At which biaxial strain in the (110) plane does the minimum direct gap of CaC2 (I4/mmm) reach 2.10 eV, within 0.01 eV? Calculations with PBEsol in VASP answer this. Calculations can only be carried out at the following settings: -3.6, -2.4, -1.2 and 0 %.

The search begins with a run at 0 %, which gives 2.17 eV. Next comes -1.2 %, which gives 2.10 eV. It is chosen because the first run, made at the extreme setting, gave a value that was too high, so only settings on the opposite side are left to try. That result is close enough to 2.10 eV, and the search stops after two runs.